# Locating a target formation energy within crystals that contain hafnium

PBE calculations in GPAW 26.7.0 are used to identify, among 13 crystals that contain hafnium, a crystal whose formation energy equals −0.602 eV/atom within 0.080 eV/atom. One candidate is calculated at a time.

Below, the candidates are given with the mean nearest-neighbour distance known from earlier calculations.

| candidate | structure | mean nearest-neighbour distance (Å) |
|---|---|---|
| HfRh3 | Cu3Au type | 2.795 |
| Zr2Hf5N7 | C2/m | 2.264 |
| ZrHfPb2O6 | P4mm | 2.151 |
| Hf3P2SeS2 | Amm2 | 2.571 |
| HfNF | Pmn2_1 | 2.122 |
| Zr2HfN3 | P2_1/m | 2.265 |
| HfTi2NbSi4 | Pmm2 | 2.629 |
| Hf2Au | I4/mmm | 2.986 |
| Hf4AlGa | P4/mcc | 2.802 |
| HfSiGe2O8 | Pmmm | 1.887 |
| HfTiC2 | R-3m | 2.235 |
| Hf4SeS7 | R3m | 2.571 |
| Zr5HfTi4Si6 | Amm2 | 2.700 |

For crystals that contain hafnium, it is known from earlier results that the formation energy is mostly higher where the mean nearest-neighbour distance is larger. This relation is applied when candidates are chosen. The search begins with HfNF, for which a formation energy of −2.380 eV/atom is calculated. The value falls short of the target, so a candidate with a larger mean nearest-neighbour distance is chosen. For Hf4AlGa (2.802 Å), −0.329 eV/atom is obtained. Taking a straight line through the preceding two results, a mean nearest-neighbour distance near 2.711 Å is predicted. Among the remaining crystals, Zr5HfTi4Si6 (2.700 Å) is nearest and yields −0.856 eV/atom. From a straight line through the two most recent results, a mean nearest-neighbour distance of about 2.749 Å is expected to meet the target. HfRh3 (2.795 Å) comes closest among those left and gives −0.729 eV/atom. The wanted crystal could not be located among the candidates examined. It is inferred from the results and the governing rule that its mean nearest-neighbour distance lies between 2.795 Å and 2.802 Å, a range in which no untried candidate is found. Across the four runs performed, the closest value, −0.729 eV/atom, was computed for HfRh3.